Using VASP with PBEsol, we determined which biaxial strain in the (0001) plane brings the mean nearest-neighbour distance of IrPbAsP (P3m1) to 2.426 Å, allowing a deviation of 0.001 Å. Runs are available at -2, -1, 0, +1 and +2 % and at no other settings.

The initial setting of 0 % results in 2.416 Å.
The value obtained so far is too low. Since stretching a crystal usually moves its atoms apart, the next run was made at +2 %, which gives 2.428 Å.
The target therefore lies between the results at 0 % and +2 %, so +1 %, which lies between them, was tried next. It gives 2.422 Å.
The search ends without a setting inside the tolerance. The results for +1 % and +2 %, which are neighbours in the list of available settings, bracket the target of 2.426 Å. The nearer result is that for +2 %, namely 2.428 Å, and a straight line between the two would meet the target at about +1.7 %.